# Share of C replaced by Ge and the band gap of B4C (Cm)

The goal is the share of C replaced by Ge at which B4C (Cm) has a band gap of 0.67 eV, to within 0.10 eV. Runs use PBE in GPAW. The geometries used here were relaxed with PBEsol in a separate step. Only the settings 0, 33.3, 66.7 and 100 % are available for runs.

We start at 33.3 % and obtain 2.30 eV. That is too high, and one run does not show which way to go, so a second run is made at 0 %. It gives 2.87 eV. The last step went the wrong way, so the next run is at 66.7 %, on the other side. It gives 0.66 eV. That is close enough to the target of 0.67 eV, and no further runs are needed.